## Matching a required electron affinity within a set of films with (0001) faces

Among 8 films with (0001) faces, the search looks for one with an electron affinity of 2.104 eV, within 0.100 eV. Each candidate is calculated separately with PBE+D3 in CP2K. These calculations start from structures relaxed with another method, PBEsol. The following table lists the band gap for each candidate, taken from earlier calculations.

| candidate | crystal structure | film | band gap (eV) |
|---|---|---|---|
| Ga2O3(0001) | R-3c | 9.0 Å | 2.89 |
| Ge3N4(0001) | P6_3/m | 7.7 Å | 0.80 |
| GeO2(0001) | P3_221 | 7.6 Å | 2.68 |
| InCu3O2(0001) | R-3m | 6.5 Å | 0.91 |
| CdSnO3(0001) | R-3 | 20.0 Å | 1.39 |
| GaInO3(0001) | R-3 | 18.8 Å | 1.74 |
| La2O3(0001) | P-3m1 | 12.1 Å | 4.08 |
| In2O3(0001) | R-3c | 7.3 Å | 1.69 |

Earlier results for films with (0001) faces show that those with a larger band gap mostly have a smaller electron affinity. The search uses this to choose the next candidate. The first run, for Ge3N4(0001), yields an electron affinity of 5.143 eV. Too high. The next candidate, Ga2O3(0001), has a larger band gap of 2.89 eV and gives 4.104 eV. The result is too high, so the next candidate has a larger band gap: La2O3(0001), with 4.08 eV. It gives 1.406 eV. The search ends without a match. Based on the results so far and the rule that guided the search, the wanted crystal should have a band gap between 2.89 eV and 4.08 eV, but none of the untried candidates falls in this range. The closest result came from La2O3(0001), with 1.406 eV.